Screening crystals that contain cadmium for a target band gap

Among 9 crystals that contain cadmium, a crystal with a band gap of 0.295 eV, within 0.050 eV, was sought. Candidates were calculated one after another using PBEsol in GPAW.

Values of formation energy for each candidate, taken from earlier calculations, were as follows.

```
candidate,structure,formation energy (eV/atom)
Cd2PbS3,Cmmm,-0.293
Mn2CdSi,P4/mmm,-0.028
ZnCd3S4,P-43m,-0.679
Cd5HgTe5S,Cm,-0.365
Zn3CdS4,Amm2,-0.719
CdPbTe2,Cm,-0.226
Li2CdSn,Heusler,-0.337
Cd4HgTe4S,Imm2,-0.355
Cd4TeSe2S,C2/m,-0.423
```

For crystals that contain cadmium, earlier results indicated that band gap mostly fell as formation energy rose, with a higher formation energy giving a smaller band gap. Candidates were chosen accordingly.

The first calculation, for Cd4HgTe4S, gave 0.178 eV. The result was below the target, so the next candidate had a lower formation energy. This was Cd5HgTe5S (−0.365 eV/atom), which gave 0.292 eV. This crystal met the tolerance, and the search ended with it. In total, two runs were made.